In this section I try to find which of 15 crystals of space group R3 that contain oxygen has a band gap of 2.02 eV to within 0.10 eV, calculating the band gap of one candidate after another with r2SCAN+rVV10 in VASP. All calculations were done on structures that had previously been relaxed with PBEsol. The mean atomic mass of every candidate is already known and is listed in the table below.

```
candidate   mean atomic mass (u)
ScAlGaInO6                  35.2
AlFe3O6                     29.1
MgCdSn2O6                   47.0
HfCdCuSnO6                  56.9
MgCdGeSnO6                  42.4
TiFe2BiO6                   46.5
Li2NbBiO6                   41.2
Nb3MoO6                     47.1
Li2TaNbO6                   38.4
AlFe2BiO6                   44.4
ScFeBi2O6                   61.5
AlGa2InO6                   37.7
FeRuBi2O6                   67.1
GaIn3O6                     51.0
Ta3MoO6                     73.5
```

Earlier results for crystals of space group R3 that contain oxygen show that those with a higher mean atomic mass mostly have a smaller band gap, and this trend was used to guide the choice of candidates.

The search begins with MgCdSn2O6, for which the calculation gives 2.35 eV.

This is too high, so the next candidate should have a higher mean atomic mass: GaIn3O6, with a mean atomic mass of 51.0 u, which gives 2.04 eV.

That is within the tolerance, which identifies this crystal as the one being searched for.